# Screening of crystals of four elements for a target elastic constant C12

Which of 16 crystals of four elements has an elastic constant C12 of 53 GPa, to within 8 GPa, is determined by calculating one candidate after another with PET-OMat-S in UPET.

Earlier calculations provide the volume per atom of every candidate, as summarised in the table below.

```
candidate    structure  volume per atom (Å³)
LiCo4Bi2P       P4/mmm                  19.7
Zr2NbMo3N6        P3m1                  11.0
AlGaRu4O8        F-43m                  11.0
SrTiNi2P2          R3m                  17.4
Ta3NbV2N6          P-6                  10.9
Sr2FeOsO6       P4/mmm                  12.6
PrAlSO2         P4/mmm                  14.1
TiNbAl2Co4        R-3m                  12.8
VWCl2F6          Fm-3m                  15.2
Mg6Zn2PN        P4/mmm                  19.7
GaIn2BSb4          R3m                  30.2
Zn6Te3Se2S        P3m1                  26.0
Nb2CoNi2Si4       P3m1                  14.7
Ge8Te4SeS3        R-3m                  23.9
Zn4CdFeAu2        R-3m                  15.9
Al2GaIn3Sb6       P3m1                  33.3
```

For crystals of four elements, a larger volume per atom has been found in earlier results to go mostly with a lower elastic constant C12, and the selection was guided accordingly.

A first calculation is performed for Sr2FeOsO6 and yields an elastic constant C12 of 100 GPa. As the value exceeds the target, a candidate with a larger volume per atom is chosen, namely SrTiNi2P2 (17.4 Å³), which yields 55 GPa. This is within the tolerance of the target, 53 GPa, and this crystal is therefore identified as the one sought. The search ended after two runs.